The question is which of 13 crystals that contain hafnium has a density of 7.969 g/cm³, within 0.300 g/cm³. The density is calculated for one candidate at a time with PBEsol in the unnamed code.

For every candidate, the known mean atomic mass is given in the following table.

| candidate | structure | mean atomic mass (u) |
|---|---|---|
| Hf3SnO8 | P2 | 65.2 |
| HfSi5Ge2C4 | P3m1 | 42.7 |
| Sr2HfRuO6 | P4/mmm | 55.1 |
| HfTiGe2O6 | I4mm | 46.8 |
| Zr3HfC4 | Pm-3m | 62.5 |
| HfTiPd6 | P4/mmm | 108.1 |
| HfN | WC type | 96.2 |
| Hf3Nb | Pmm2 | 157.1 |
| Hf4SiC3 | P6_3/mmc | 97.3 |
| Zr2Hf2CN3 | R3m | 74.2 |
| HfVO4 | Pc | 48.9 |
| Zr2HfTaFe8 | P3m1 | 82.4 |
| ZrHfC2 | P4/nmm | 73.4 |

Earlier results for crystals that contain hafnium show that those with a higher mean atomic mass mostly have a higher density, and this guides the choice.

First in line is Sr2HfRuO6, whose density is 7.153 g/cm³. Since the result is below the target, the next candidate has a higher mean atomic mass. The choice is Hf3SnO8 (65.2 u), which gives 8.953 g/cm³. From a linear estimate through the last two results, the target lies near a mean atomic mass of 59.7 u. The closest remaining candidate is Zr3HfC4, at 62.5 u, which gives 8.243 g/cm³. Thus the crystal being looked for is found after three runs.